Matching a wanted density within crystals that contain vanadium

Which of 10 crystals that contain vanadium has a density of 5.889 g/cm³, within 0.400 g/cm³? The density is calculated for one candidate at a time with PBEsol in VASP 6.6.1. Each candidate's mean atomic mass is already known. The table below lists these values.

<table>
<tr><th>candidate</th><th>structure</th><th>mean atomic mass (u)</th></tr>
<tr><td>V2Al5</td><td>P4/mbm</td><td>33.83</td></tr>
<tr><td>ScVAs2</td><td>R-3m</td><td>61.44</td></tr>
<tr><td>VFeCu2Sb2</td><td>P4mm</td><td>79.57</td></tr>
<tr><td>VPt4</td><td>I4/m</td><td>166.25</td></tr>
<tr><td>TiTaV2Ge2</td><td>P4mm</td><td>79.33</td></tr>
<tr><td>TaV2BiO10</td><td>P4</td><td>46.56</td></tr>
<tr><td>VInO3</td><td>R-3</td><td>42.75</td></tr>
<tr><td>Zr2V3Ni</td><td>R-3m</td><td>65.66</td></tr>
<tr><td>VWN2</td><td>C2/c</td><td>65.70</td></tr>
<tr><td>V2Cu3Ir3</td><td>P-4m2</td><td>108.65</td></tr>
</table>

Earlier results for crystals that contain vanadium show that those with a higher mean atomic mass mostly have a higher density. The next candidate is chosen with this in mind. The first candidate is VInO3, with a calculated density of 2.962 g/cm³. Since the value is too low, a candidate with a higher mean atomic mass is chosen next. This is Zr2V3Ni, whose mean atomic mass is 65.66 u, and its result is 7.059 g/cm³. From the last two points, a straight line predicts a mean atomic mass of roughly 59.12 u. The nearest remaining crystal is ScVAs2, with 61.44 u. It yields 5.758 g/cm³. That meets the target of 5.889 g/cm³ within the tolerance, and the search stops after three runs.